Among 11 films with (100) faces that contain nickel, I want one whose maximum atomic spin moment is 2.7 μB, within 0.1 μB. I run PBE in Quantum ESPRESSO 7.5, one candidate after another. Known densities of states near the Fermi level of the candidates, from earlier calculations:

| candidate | crystal structure | film | DOS within 0.2 eV of the Fermi level (states/eV per atom) |
|---|---|---|---|
| FeNiPt(100) | Imm2 | 6.7 Å | 0.917 |
| Ni2Pt(100) | Immm | 5.3 Å | 1.931 |
| Fe2CoNi(100) | I4/mmm | 3.6 Å | 1.270 |
| Ni5Pd(100) | C2/m | 18.6 Å | 1.775 |
| Ni3Pt2(100) | C2/m | 7.5 Å | 1.658 |
| FeNi2(100) | I4/mmm | 6.3 Å | 0.999 |
| AlCoNi3Pt(100) | – | 13 Å, Al at the surface | 1.135 |
| Ni2Pd(100) | Immm | 6.6 Å | 1.884 |
| Ni3PdPt(100) | – | 8 Å, Pd at the surface | 1.639 |
| MnFeNiPd(100) | Ama2 | 4.3 Å | 0.995 |
| Co3NiCu2(100) | C2/m | 4.1 Å | 1.312 |

I rely on a trend seen in earlier results for films with (100) faces that contain nickel: a higher density of states near the Fermi level usually means a smaller maximum atomic spin moment.

1. I start with Ni2Pd(100). Its maximum atomic spin moment comes out at 0.9 μB.
2. Below target. The next choice is Fe2CoNi(100), with a lower density of states near the Fermi level of 1.270 states/eV per atom, giving 3.0 μB.
3. The last two results, joined by a straight line, point to a density of states near the Fermi level of about 1.358 states/eV per atom. I pick Co3NiCu2(100), at 1.312 states/eV per atom, and get 1.9 μB.

The search did not find the crystal. I expect its density of states near the Fermi level to be between 1.270 states/eV per atom and 1.312 states/eV per atom, given the results so far and the rule that guided the search. No untried candidate lies in that window. The nearest was Fe2CoNi(100), at 3.0 μB.